Crystals of space group P3m1: search for a given Debye temperature

The question was which of 10 crystals of space group P3m1 has a Debye temperature of 633.00 K, within 10.00 K. We calculated the Debye temperature for one candidate at a time with PET-OMat-S in UPET.

The volume per atom of each candidate was already known from earlier calculations and is listed below.

```
candidate	volume per atom (Å³)
Cs3SbAsCl9	34.45
TaGe2B	17.45
Be3Cd3TeS5	21.26
Nb2CoCuSn2	17.24
Al6Sb3As2P	26.29
B3SbAsP	14.68
CoPdRuSi6	14.71
CoNiRu	12.03
Ta2Mo4CN5	10.44
NbMoN	13.26
```

Earlier results for crystals of space group P3m1 showed that those with a larger volume per atom mostly have a lower Debye temperature. This guided the choice of candidates.

For B3SbAsP, the first candidate, the result was 616.86 K. Too low. The next candidate, NbMoN, had a smaller volume per atom of 13.26 Å³ and came out at 432.81 K. This went the wrong way for NbMoN, contrary to the rule of thumb. Clearly the volume per atom did not account for everything, and the search continued. Since the result was too low, we chose Ta2Mo4CN5, with a smaller volume per atom (10.44 Å³). Its result was 639.93 K. This crystal met 633.00 K, which ended the search after three runs.